Finding a crystal with a chosen surface energy among films with (10-10) faces

Out of 12 films with (10-10) faces, the goal is one with a surface energy of 0.650 J/m², within 0.080 J/m². Candidates are calculated one after another with PBEsol in SIESTA 5.4.2. The mean nearest-neighbour distance of every candidate is available from previous calculations, listed below.

```
candidate          crystal structure    film  mean nearest-neighbour distance (Å)
CuAuSn2(10-10)                 P-3m1  14.7 Å                                 2.65
HfN(10-10)                 NiAs type   8.2 Å                                 2.20
Nb2CN(10-10)                   P-3m1  10.4 Å                                 2.16
Ti2InN3(10-10)                 P-3m1  10.6 Å                                 1.99
Al2In(10-10)               CdI2 type  13.3 Å                                 2.85
TiWN2(10-10)                   P-3m1   4.9 Å                                 2.04
GeSn(10-10)                NiAs type   6.7 Å                                 2.87
AuSn(10-10)                NiAs type  11.3 Å                                 2.80
NiTe2(10-10)               CdI2 type  10.0 Å                                 2.53
Rb2LiRhCl6(10-10)              P-3m1   6.0 Å                                 2.54
InN(10-10)                  wurtzite  12.4 Å                                 2.13
AlP(10-10)                  wurtzite  10.1 Å                                 2.34
```

Among films with (10-10) faces, a larger mean nearest-neighbour distance has mostly gone together with a lower surface energy in earlier results, and we can use that to pick candidates.

I started with Rb2LiRhCl6(10-10), which gives 0.175 J/m². That is too low, so the next candidate should have a smaller mean nearest-neighbour distance: HfN(10-10), with 2.20 Å. It gives 2.552 J/m². A linear estimate from the last two results suggests a mean nearest-neighbour distance of about 2.47 Å. Among those left, NiTe2(10-10) is closest with 2.53 Å. Its result is 0.702 J/m². So this crystal is the one, found after three runs.